A crystal with the wanted minimum direct gap among crystals of three elements

The question was which of 15 crystals of three elements has a minimum direct gap of 1.756 eV, within 0.100 eV. I calculated the minimum direct gap one candidate at a time with HSE06@PBE in GPAW 26.7.0. These calculations start from structures that had already been relaxed with r2SCAN. The table gives the mean atomic mass, known beforehand, for each candidate.

```
candidate  structure  mean atomic mass (u)
GaAlAs2           Cm                  61.6
K2SnBr6       P2_1/c                  75.1
BiOF            Pbcm                  81.3
B5As2P3           C2                  29.7
SrGe6N8         Imm2                  42.4
Cd4Te3Se        Pmm2                 113.9
TaNbS5          Pmm2                  62.0
AlInS3           R-3                  47.6
Ag4TeSe           Pc                 106.3
CaBrCl          P2/m                  51.8
MgHg3S4           Pm                  94.3
Zr3SiO8         Immm                  35.8
Si4Ge5Sn         I-4                  59.4
La2MgO4       I4/mmm                  52.3
K5NaSe3        P-62m                  50.6
```

Among crystals of three elements, a higher mean atomic mass has mostly gone with a smaller minimum direct gap in earlier results. That steered which candidate I picked next.

I started with AlInS3, which gave 2.611 eV. The value was above the target. Going to a higher mean atomic mass meant GaAlAs2, at 61.6 u, which gave 1.693 eV. That matches the target of 1.756 eV, so the search among the crystals ended here after two runs.